**Tuning the volume per atom of Nb3Zn4W3 (Amm2) by biaxial strain in the (010) plane**

Search for the biaxial strain in the (010) plane that brings the volume per atom of Nb3Zn4W3 (Amm2) to 15.31 Å³, within 0.03 Å³, using PBE calculations in VASP 6.6.1. The available settings are -3.6, -2.4, -1.2 and 0 %. No runs are possible between or beyond them.

Began at −3.6 % and got 15.11 Å³. −1.2 % next, because the value is too low and stretching a crystal usually gives it more volume. Result: 15.53 Å³. The last two runs, joined by a straight line, meet the target at roughly −2.5 %. Using −2.4 %, the nearest available, gives 15.31 Å³. That meets the target of 15.31 Å³ within tolerance. No further runs needed.